### Picking a crystal with a set density from crystals that contain palladium

Which of these 10 crystals that contain palladium has a density of 17.1 g/cm³, give or take 0.2 g/cm³? One candidate at a time, EAM calculations in LAMMPS 22 Jul 2025 answer that.

For all candidates, the mean atomic mass is known beforehand:

| candidate | mean atomic mass (u) |
|---|---|
| Fe3Pd3Pt2 (P-4m2) | 110 |
| CoPd (Cmmm) | 83 |
| Fe6CoNi2Pd2Pt (Cm) | 77 |
| FeCo2Ni4Pd (P-4m2) | 64 |
| NiAuPdPt (Cm) | 139 |
| PdPt (Imma) | 151 |
| Co5Pd3 (P-6m2) | 77 |
| Ni2Pd (I4/mmm) | 75 |
| FeCo2Pd5 (Pm) | 88 |
| Fe2Ni8PdPt (Pm) | 74 |

Going by earlier results for crystals that contain palladium, those with a higher mean atomic mass mostly have a higher density. This guides which one to try. For Ni2Pd, the first candidate, the calculation gives 10.0 g/cm³. The value falls short, so the choice falls on PdPt, which has a higher mean atomic mass of 151 u. It gives 17.0 g/cm³. It falls within the tolerance, so the crystal has been found.